Which of the crystals that contain arsenic has the target minimum direct gap?

Which of 12 crystals that contain arsenic has a minimum direct gap of 1.020 eV, within 0.090 eV? We calculate the minimum direct gap one candidate at a time with PBE in CP2K 2026.2. All calculations start from structures relaxed with PBEsol.

The table below lists the mean atomic mass of each candidate, which is already known.

| candidate | structure | mean atomic mass (u) |
|---|---|---|
| Al2InAsP2 | P3m1 | 51 |
| Li6AsN | P-6m2 | 16 |
| InAsO4 | P3_121 | 42 |
| Al2Ga2InAs5 | R3m | 68 |
| AlGa7As5P3 | Pm | 61 |
| In3AsP2 | Cc | 80 |
| Ca2ScAsO6 | I4/m | 30 |
| Mg2AsI | P3m1 | 63 |
| In3AsP2 | P3m1 | 80 |
| Ga3AlAs4 | R3m | 67 |
| Li5AsO | F-43m | 18 |
| Ga5As3P2 | R3m | 64 |

Past results for crystals that contain arsenic point the way: a higher mean atomic mass has mostly come with a smaller minimum direct gap, and the choice follows from that.

Our first calculation is for Ga3AlAs4 and gives 0.671 eV. Too low a value calls for a lower mean atomic mass. The candidate AlGa7As5P3, with 61 u, is calculated next and gives 0.994 eV. This crystal meets the requirement, which finishes the search after two runs.